Matching a target longitudinal speed of sound within crystals that contain germanium

One candidate at a time, MACE-MPA-0 runs in MACE 0.3.16 look for a crystal among 15 crystals that contain germanium with a longitudinal speed of sound of 4.265 km/s, within 0.100 km/s. Known mean atomic mass of the candidates:

```
candidate,structure,mean atomic mass (u)
Ga2GeO5,C2/c,36.51
BaPdSiGe2,I4mm,83.42
Si5Ge2C3,Cm,32.17
MgGeN2,P3m1,31.24
Sc2SiGeO7,Cm,27.51
Si9GeSn2,P31m,46.90
Ba4SiGe3O12,P1,49.36
Co2Ni2SiGe3,Pm,60.15
GeSb2Te2Se2,R-3m,104.18
Ru3Ge,P6_3/mmc,93.96
SiGe4Sn,P2_1,72.89
Si5Ge4C,R3m,44.30
Ge7TeSe6,C2/m,79.27
In2SiGeO7,C2/m,40.21
GeO,rock salt,44.31
```

Earlier results for crystals that contain germanium show that a higher mean atomic mass mostly goes with a lower longitudinal speed of sound, which guides the choice. Starting with In2SiGeO7, the calculated longitudinal speed of sound is 6.148 km/s. To come down, the next choice is SiGe4Sn, whose mean atomic mass of 72.89 u is higher. It gives 4.738 km/s. The linear estimate from the last two results is a mean atomic mass of about 83.85 u. The closest remaining candidate is BaPdSiGe2, at 83.42 u: 4.087 km/s. From the last two results, a straight line points to a mean atomic mass near 80.54 u. Ge7TeSe6 is nearest among those left, with 79.27 u, and gives 4.286 km/s. This crystal fits the target, so the search stops here.